# Biaxial strain in the (001) plane as a control on the bulk modulus of Mg3ZnO4 (I4/mmm)

This section traces a search for the biaxial strain in the (001) plane at which the bulk modulus of Mg3ZnO4 (I4/mmm) equals 133.09 GPa, within 2.00 GPa, based on PBEsol calculations performed in Quantum ESPRESSO. No settings other than 0, +1.2, +2.4 and +3.6 % were considered in the runs.

We begin at 0 %, where the calculation yields 165.60 GPa. With the extreme setting already giving too high a value, the search can only proceed in one direction. The next run therefore uses +1.2 %, and the value it gives is 155.09 GPa.

Fitting a straight line to the last two results gives an estimate of about +3.7 %. The nearest available choice is +3.6 %, where the calculation returns 132.92 GPa. This result, 132.92 GPa at +3.6 %, is within the tolerance, so +3.6 % is the answer.